The search covers 9 films with (010) faces, looking for an ionisation energy of 3.2 eV with a tolerance of 0.2 eV. Each candidate is calculated separately with r2SCAN+D3(BJ)-ATM in the unnamed code. The following table collects the band gap of each candidate from earlier calculations.

| candidate | crystal structure | film | band gap (eV) |
|---|---|---|---|
| AlGa3As2P2(010) | Cm | 3.9 Å | 2.1 |
| ScIn2Cu3O6(010) | C2/m | 4.9 Å | 0.9 |
| NbGaO4(010) | P2/c | 11.1 Å | 3.2 |
| SrCa4O5(010) | C2/m | 6.8 Å | 2.6 |
| ZnHg2Te2S(010) | – | 13 Å, S at the surface | 0.5 |
| TaNbO5(010) | P2_1/m | 9.6 Å | 2.5 |
| Y2ScInN4(010) | C2/m | 5.0 Å | 0.3 |
| YNbO4(010) | C2/c | 10.9 Å | 3.9 |
| SiGeO4(010) | P2_1/c | 8.7 Å | 3.9 |

Within films with (010) faces, those with a larger band gap have mostly shown a higher ionisation energy in earlier results, and the selection follows this rule.

Calculation starts with NbGaO4(010), whose ionisation energy comes out at 7.7 eV. The next candidate, Y2ScInN4(010), has a smaller band gap of 0.3 eV, chosen because the last result was too high. Its result is 3.3 eV. The search therefore ends here, with this crystal as the one sought.